This search looks for the strain along [100] under uniaxial stress that gives GaAlSb2 (Cm) a band gap of 0.51 eV. The tolerance is 0.01 eV. Each run uses PBEsol in GPAW 26.7.0. Settings are fixed in advance. They are 0, +1.2, +2.4 and +3.6 %, and runs are possible at these only.

The search starts at 0 %. The result is 0.66 eV. No setting lies past the one used first. That first value was too high. The search can therefore move in one direction only. It moves to +1.2 %, which gives 0.60 eV. The target is still ahead in the same direction. The next setting is +2.4 %. It yields 0.51 eV. That is close enough to 0.51 eV. No further runs are needed.